**The transverse speed of sound of crystals that contain tin and the closest match to a target**

The task is to find, among 11 crystals that contain tin, one with a transverse speed of sound of 3.04 km/s within 0.10 km/s. Candidates are calculated one by one with SevenNet-l3i5 in SevenNet 0.13.0. The mean atomic mass of each candidate is already known:

\begin{tabular}{lr}
\hline
candidate & mean atomic mass (u) \\
\hline
ZnCdSn2O4 (P4/mmm) & 59.9 \\
SrSn2PbO6 (Pmn2\_1) & 62.8 \\
ZnSnO3 (Cm) & 46.4 \\
NiCu4Au3Sn4 (Amm2) & 114.9 \\
Ge3Sn3N8 (R-3m) & 49.0 \\
CaHf4Zn2SnO12 (Immm) & 59.8 \\
ZnSnAs2 (R3m) & 83.5 \\
SrCaSn2O6 (Fm-3m) & 46.1 \\
Ba3Zr2SnO9 (Cmmm) & 57.1 \\
Ag4Au4Sn (Imm2) & 148.7 \\
Si5SnPbC5 (P3m1) & 43.9 \\
\hline
\end{tabular}

Among crystals that contain tin, a higher mean atomic mass has mostly gone with a lower transverse speed of sound in earlier results, and the search uses this as a guide.

Starting with Si5SnPbC5, the result is 3.20 km/s. This is too high, so the next candidate has a higher mean atomic mass: Ge3Sn3N8, at 49.0 u. It gives 3.89 km/s. For Ge3Sn3N8, the result moved the wrong way. The mean atomic mass is therefore not the only guide. Since the value lies above the target, ZnSnAs2 is chosen next for its higher mean atomic mass of 83.5 u. It yields 1.80 km/s. By a linear estimate, the target lies at a mean atomic mass of about 63.0 u. The next candidate is SrSn2PbO6, nearest at 62.8 u, with a result of 3.00 km/s. This is the crystal that was looked for, and the search stops here.